**Minimum direct gap across crystals of space group P4/mmm: search for a target value**

Which of 8 crystals of space group P4/mmm has a minimum direct gap of 2.09 eV, within 0.05 eV? The minimum direct gap is calculated with revPBE in Quantum ESPRESSO 7.5, one candidate at a time. Prior to these calculations, PBE was used to relax the structures.

Known values of mean atomic mass for the candidates are as follows.

```
candidate   mean atomic mass (u)
Sr2ScNbO6                  40.91
TaHO2                      53.49
Ca2ScNbO6                  31.40
Ba2ScNbO6                  50.85
TaBrO2                     73.21
TaClO2                     62.10
TaO2F                      57.99
HfSn2Pb3O9                 78.77
```

For crystals of space group P4/mmm, a higher mean atomic mass has mostly gone with a larger minimum direct gap in earlier results. The choice is guided by that.

1. Starting with Ca2ScNbO6 gives 1.52 eV.
2. Since the result falls short of the target, Sr2ScNbO6 follows, with a higher mean atomic mass of 40.91 u, and yields 1.02 eV.
3. The result for Sr2ScNbO6 moved away from the target, against the rule of thumb, so mean atomic mass is not all that counts. The search goes on. Since the result falls short of the target, TaBrO2 follows, with a higher mean atomic mass of 73.21 u, and yields 2.08 eV.

That matches the target of 2.09 eV, so this is the crystal the search was looking for. Total: three runs.